### Target ionisation energy for InHO2 (Pmn2_1): scan of thickness of a film with (100) faces

Calculations with PBE in VASP 6.6.1 determine the thickness of a film with (100) faces that brings the ionisation energy of InHO2 (Pmn2_1) to 6.67 eV within 0.01 eV. Only the settings 6.7, 10, 13.3 and 16.7 Å are available for runs.

The first run, at 13.3 Å, gives 6.43 eV. The value is too low, and the direction is not yet known. A second run at 10 Å gives 6.48 eV.

Right direction, not far enough. Next 6.7 Å: 6.67 eV. That matches 6.67 eV within tolerance, and the search stops here, after three runs.